Among 9 crystals that contain strontium, we look for a net spin moment per atom of 0.30 μB, within 0.03 μB. Calculations with PBEsol in FLEUR test the candidates one after another.

Each candidate has a known density of states near the Fermi level. These values come from earlier calculations and are listed below.

```
candidate   structure  DOS within 0.2 eV of the Fermi level (states/eV per atom)
Sr2TiRuO6      P4/mmm                                                        0.3
Sr2TiMnTe6      P-3m1                                                        0.6
SrRu2PbO6       Fm-3m                                                        0.6
SrEuTi2O6       I-42m                                                        1.1
SrFeNO2        P4/mmm                                                        0.4
Sr2FeRuO6      P4/mmm                                                        0.4
Sr2VReS6        Fm-3m                                                        0.5
SrHfFe4Ge4       C2/m                                                        0.6
Sr2TiCoO6      P4/mmm                                                        0.4
```

We can use a trend here. Earlier results for crystals that contain strontium show that the net spin moment per atom is mostly larger where the density of states near the Fermi level is higher. This points to the next candidate.

We start with SrEuTi2O6. The result is 0.68 μB.

Above target, so the search turns to a lower density of states near the Fermi level. Sr2TiMnTe6 has 0.6 states/eV per atom and gives 0.32 μB.

Close enough. This is the crystal with a result near 0.30 μB, and no more candidates are needed.